We look for the biaxial strain in the (100) plane that brings the density of HfSeS (P2/m) to 6.81 g/cm³, allowing a deviation of 0.03 g/cm³. The runs are PBE+D3(BJ) calculations carried out in VASP 6.6.1. Calculations are available only at -3, -1.5, 0, +1.5 and +3 %, so the answer has to be chosen from among these settings.

The first run, at +3 %, gives 6.67 g/cm³. As the value we have is too low, we use the fact that stretching a crystal usually lowers its density to decide where to go next. This points to +1.5 %, for which the calculation gives 6.82 g/cm³. Since this lies within the tolerance of the target value, we stop here, having made two runs in total.